Which of the crystals that contain silicon has the mean nearest-neighbour distance we want?

Among 12 crystals that contain silicon, which one has a mean nearest-neighbour distance of 1.8913 Å, within 0.0300 Å? I find out with r2SCAN+rVV10 calculations in the unnamed code, one crystal at a time.

The following table gives the known mean atomic mass of every candidate.

| candidate | structure | mean atomic mass (u) |
|---|---|---|
| Ni2SiGe | P2_1/m | 54.53 |
| NiPdSiGe | P2_1/m | 66.46 |
| Co6MoSi6 | P6/mmm | 47.54 |
| Si3SnO8 | P3m1 | 27.58 |
| SiSn3C2 | P3m1 | 68.04 |
| TiSi3Sn2O12 | P2 | 31.20 |
| SiC | P3m1 | 20.05 |
| YNi2Si2 | I4/mmm | 52.49 |
| PdPtSi2 | Pmc2_1 | 89.42 |
| LiCoIrSi | R-3m | 71.54 |
| YFe2Si2 | I4/mmm | 51.35 |
| SnSiO4 | Cmmm | 35.13 |

Among crystals that contain silicon, earlier results show that a higher mean atomic mass mostly comes with a larger mean nearest-neighbour distance. So I use the mean atomic mass to decide which candidate to try.

I start with Si3SnO8. The calculation gives 1.6251 Å. Too low. The next candidate should have a higher mean atomic mass, so I pick Co6MoSi6 (47.54 u), which gives 2.3400 Å. By a straight line through the two latest results, the target should lie at a mean atomic mass near 35.01 u. The remaining crystal closest to this is SnSiO4 (35.13 u). Its result is 1.8296 Å. After three runs, I have not found the crystal I am looking for. The results so far and the rule that guided the search put its mean atomic mass between 35.13 u and 47.54 u, but none of the candidates I have not yet tried falls in that range. The closest result was for SnSiO4, at 1.8296 Å.